The band gap of crystals of space group Pm: a targeted search

This page records a search among 13 crystals of space group Pm for a band gap of 0.86 eV (tolerance 0.04 eV). Each candidate was calculated individually with HSE06@PBE as implemented in GPAW. The crystal structures used here had previously been relaxed with PBE+D3(BJ).

Each candidate is listed below together with its known mean atomic mass.

| candidate | mean atomic mass (u) |
|---|---|
| Ga3InSe2S2 | 68.26 |
| InBi2SbTe4S2 | 122.91 |
| WMoSe4 | 99.28 |
| Mo4TeSe4S3 | 76.96 |
| Bi2Sb6Te6Se5S | 117.05 |
| Mo4Se5S3 | 72.90 |
| Sb2As2Te3Se3 | 101.31 |
| NbAlBr2N2 | 51.28 |
| HfPtSe2S2 | 99.27 |
| Bi2Sb2TeSe2S3 | 104.32 |
| Mo2TeSeS2 | 77.10 |
| ZrHfSn2S8 | 63.63 |
| W4SeS7 | 86.56 |

In earlier results for crystals of space group Pm, crystals with a higher mean atomic mass have mostly shown a smaller band gap. This observation is used to choose among the candidates.

1. The first candidate is Mo4TeSe4S3, whose band gap comes out as 1.00 eV.
2. As the result exceeds the target, the search moves to a higher mean atomic mass. The next candidate, W4SeS7 (86.56 u), yields 1.31 eV.
3. Contrary to the rule of thumb, the result for W4SeS7 moved away from the target, so the mean atomic mass is evidently not the only factor. The search continues. As the result exceeds the target, the search moves to a higher mean atomic mass. The next candidate, Bi2Sb2TeSe2S3 (104.32 u), yields 0.85 eV.

This crystal meets the target within the tolerance and is the one sought.